Calculations with SevenNet-l3i5 in SevenNet, one candidate at a time, are used to find which of 13 crystals of space group Cm has a Debye temperature of 735 K, within 10 K. The mean atomic mass is already known for every candidate, as listed below.

| candidate | mean atomic mass (u) |
|---|---|
| HfTi2NbO8 | 41.26 |
| Al6PN5 | 21.91 |
| AlGa5PN5 | 39.72 |
| MgCoCu2O4 | 34.29 |
| AlGa5SbN5 | 47.28 |
| Al2In4As5P | 76.57 |
| NiCuAgPd | 84.13 |
| Ga7SbAs2P4 | 63.11 |
| CrMoN2 | 43.99 |
| ZnCdSn2O6 | 51.12 |
| YScGa4N6 | 41.40 |
| AlGa5AsN5 | 43.38 |
| Al2CoNi | 42.90 |

For crystals of space group Cm, earlier results suggest that the Debye temperature tends to be lower when the mean atomic mass is higher. We let this guide the search.

Our first choice is AlGa5AsN5, which gives 468 K. The value falls short, which points to a crystal with a lower mean atomic mass. For Al6PN5 (mean atomic mass 21.91 u) the calculation yields 740 K. This is the crystal we were looking for, so the search ends after two runs.